# Determination of the biaxial strain in the (0001) plane that gives Tl2SnAs2S6 (P-3) a specified effective electron mass

For Tl2SnAs2S6 (P-3), the biaxial strain in the (0001) plane is sought at which the effective electron mass equals 0.53 mₑ within a tolerance of 0.01 mₑ. The effective electron mass is calculated with PBE using VASP. Calculations are available only at -2.4, -1.2, 0, +1.2 and +2.4 %.

The search begins at 0 %, where the result is 0.51 mₑ.

This is below the target. As a single run does not show which direction to take, a second run is made at -1.2 %. It gives 0.48 mₑ.

A straight line through the last two runs reaches the target at about +0.8 %. The nearest available setting lies at +1.2 %, where the result is 0.53 mₑ.

This is within the tolerance of the target, and the search ends here.